Let's find the biaxial strain in its plane at which the work function of CrAsSe4 (single layer) hits 5.41 eV, within 0.02 eV. We use Quantum ESPRESSO 7.5 with LDA for each run. We took the structures as relaxed with PBEsol and did not relax them again. The list of possible settings is short: -3, -1.5, 0, +1.5 and +3 %. Nothing outside that list can be run.

Starting at 0 %, we get 5.65 eV.

That is too high, and from one run we can't tell which way to go. So we try -1.5 % as well, which gives 5.53 eV.

Putting a straight line through the last two results puts the target at roughly -3.0 %. The closest setting is -3 %, and there we get 5.40 eV.

Close enough, so no further runs are needed.